For Al2Ga6TeSe7 (P3m1), I look for the pressure at which the band gap comes to 0.557 eV, within 0.030 eV, using r2SCAN+D3(BJ) in VASP. The available runs cover 0, 2, 4 and 8 GPa, with nothing in between.

My first run is at 0 GPa. It gives 0.835 eV. The first run was made at an extreme of the available settings, and the value obtained was too high. Only the settings on one side therefore remain, and 4 GPa is taken next. It gives 0.489 eV. The target sits between what 0 GPa and 4 GPa give. I run 2 GPa, between them, which gives 0.645 eV. Although 0.557 eV falls between the results for the neighbouring settings 2 GPa and 4 GPa, neither of them comes within the tolerance, so the search ends without a match. Of the two, 4 GPa comes closest with 0.489 eV, and interpolating linearly between them puts the target near 3.1 GPa.